## A target volume per atom among crystals that contain barium

The task is to find, among 12 crystals that contain barium, a crystal with a volume per atom of 11.12 Å³, to within 0.50 Å³. Each candidate is calculated separately with MACE-MPA-0 in MACE 0.3.16. The table below gives the mean atomic mass of each candidate, which is known in advance.

| candidate | structure | mean atomic mass (u) |
|---|---|---|
| BaSi2 | CdI2 type | 64 |
| BaHBr | P4/nmm | 73 |
| BaSrZrTiO6 | Pm | 46 |
| BaSrBi4O12 | P2/m | 70 |
| Ba2FeMoO6 | Fm-3m | 52 |
| BaSrNi2S6 | P-3m1 | 53 |
| BaZrO3 | I4/mcm | 55 |
| BaSrZrSnO6 | Pmmm | 53 |
| Ba2Zn3PbO6 | C2 | 64 |
| BaNbAl2O6 | I-42m | 38 |
| BaTiS3 | Amm2 | 56 |
| Ba2TiTaO6 | Fm-3m | 60 |

In earlier results for crystals that contain barium, crystals with a higher mean atomic mass mostly show a larger volume per atom. The choice of candidate follows this trend.

The search opens with BaSrZrTiO6, whose volume per atom turns out to be 13.94 Å³. That is too high, so next we pick a crystal with a lower mean atomic mass: BaNbAl2O6, at 38 u. It gives 11.08 Å³. This is within the tolerance of the target, so this crystal is the one we were looking for.